This section determines the strain along [111] under uniaxial stress at which SiO2 (Fd-3m) has a volume per atom of 17.359 Å³, within 0.020 Å³, using PBEsol in VASP 6.6.1. Only the following settings are available for the runs: 0, +1.5, +3 and +4.5 %.

The search begins at 0 %, which gives 17.136 Å³.

So far the value is too low. Since stretching a crystal usually gives it more volume, the next setting lies on the side that corrects this, and +3 % gives 17.370 Å³.

That is close enough to 17.359 Å³, so the search stops after two runs.